### Screening crystals of space group Imm2 for a target effective hole mass

Which of 12 crystals of space group Imm2 has an effective hole mass of 0.173 mₑ, within 0.010 mₑ? We calculate the effective hole mass with LDA in CP2K, one candidate at a time.

From earlier calculations we already know the minimum direct gap of every candidate, as the following table shows.

<table>
<tr><th>candidate</th><th>minimum direct gap (eV)</th></tr>
<tr><td>GaB2P3</td><td>0.6</td></tr>
<tr><td>Al2GaB2As5</td><td>0.3</td></tr>
<tr><td>Zn7SeS6</td><td>1.8</td></tr>
<tr><td>AlGa6Sb7</td><td>0.3</td></tr>
<tr><td>Al2InAs3</td><td>1.1</td></tr>
<tr><td>Al3Sb2As</td><td>1.2</td></tr>
<tr><td>Cd3Se2S</td><td>0.5</td></tr>
<tr><td>SiGe2</td><td>1.0</td></tr>
<tr><td>Ga2In3As2P3</td><td>0.3</td></tr>
<tr><td>Si5Sn</td><td>0.6</td></tr>
<tr><td>Ga4InN5</td><td>1.1</td></tr>
<tr><td>Cd4HgS5</td><td>0.5</td></tr>
</table>

Earlier results for crystals of space group Imm2 show that those with a larger minimum direct gap mostly have a larger effective hole mass, and we use this to guide the choice.

First, SiGe2 is calculated, with a result of 0.133 mₑ. The result lies below the target, so we pick Al2InAs3, whose minimum direct gap of 1.1 eV is larger. Its result is 0.180 mₑ. This matches the target of 0.173 mₑ within the tolerance, so this crystal is the one we were looking for, found after two runs.